We require a crystal, from 11 crystals of space group Pmmm, whose Young's modulus is 288.06 GPa (tolerance 10.00 GPa). Each candidate is calculated in turn with VASP 6.6.1 at the r2SCAN level.

Previous calculations provide the formation energy for each candidate, as follows.

| candidate | formation energy (eV/atom) |
|---|---|
| Pb4Te3Se | −0.540 |
| VNi4Mo | −0.132 |
| Si3GeO8 | −2.626 |
| Hf2SiSnO8 | −2.975 |
| Si3SnO8 | −2.484 |
| Ta3AgPtW3 | 0.072 |
| TiSi3O8 | −2.954 |
| VPdPt | −0.458 |
| SnSiO4 | −2.149 |
| GeSnO4 | −1.791 |
| Pb4SeS3 | −0.672 |

Among crystals of space group Pmmm, a higher formation energy has generally gone with a lower Young's modulus in earlier results, and the search is steered accordingly.

We began with Si3SnO8, which gives 419.07 GPa.

Being too high, this points towards a higher formation energy. The candidate GeSnO4, with a formation energy of −1.791 eV/atom, gives 291.92 GPa.

This crystal fits the target, and the search stops here.